### Control of density in Ni2SiGe (Pmm2) by biaxial strain in the (001) plane

This memo describes a search for the biaxial strain in the (001) plane at which Ni2SiGe (Pmm2) has a density of 7.40 g/cm³, with a tolerance of 0.01 g/cm³. The calculations use PBEsol in VASP. Only the following settings can be evaluated: -1, 0, +1 and +2 %.

The search begins at 0 %, which gives 7.50 g/cm³. The value so far is too high. Since stretching a crystal usually lowers its density, the next run uses +2 %, which gives 7.31 g/cm³. From a straight line through the previous two points, the target should be reached at roughly +1.1 %. The next run, at +1 %, gives 7.40 g/cm³. This meets the tolerance, and the search is complete after three runs.